Question: which of 10 crystals of four elements has a mean nearest-neighbour distance of 1.79 Å, within 0.04 Å? The mean nearest-neighbour distance is calculated with rVV10 in the unnamed code, one candidate at a time. The mean atomic mass of each candidate is already known:

<table>
<tr><th>candidate</th><th>mean atomic mass (u)</th></tr>
<tr><td>ReMoTe2S2 (P3m1)</td><td>100</td></tr>
<tr><td>H9C14NO (P2_1/c)</td><td>8</td></tr>
<tr><td>Si4Ge4Pb3C3 (R3m)</td><td>76</td></tr>
<tr><td>MnNiBr2Cl2 (C2/m)</td><td>57</td></tr>
<tr><td>SrPbPI (Pmm2)</td><td>113</td></tr>
<tr><td>GaB5PN5 (P3m1)</td><td>19</td></tr>
<tr><td>GaB2As2P (Amm2)</td><td>45</td></tr>
<tr><td>AlBPN (Amm2)</td><td>21</td></tr>
<tr><td>AlB5As2N4 (P3m1)</td><td>24</td></tr>
<tr><td>PtIClO8 (R3)</td><td>44</td></tr>
</table>

Since earlier results for crystals of four elements mostly pair a higher mean atomic mass with a larger mean nearest-neighbour distance, the search is guided by the mean atomic mass.

For ReMoTe2S2, the first candidate, the mean nearest-neighbour distance is 2.55 Å.

To lower the result, the next crystal has a lower mean atomic mass: GaB2As2P, 45 u, giving 1.99 Å.

Drawing a straight line through the last two results gives a mean atomic mass of about 25 u. The closest remaining crystal is AlB5As2N4, at 24 u, with 1.78 Å.

That is the crystal we were looking for, found after three runs.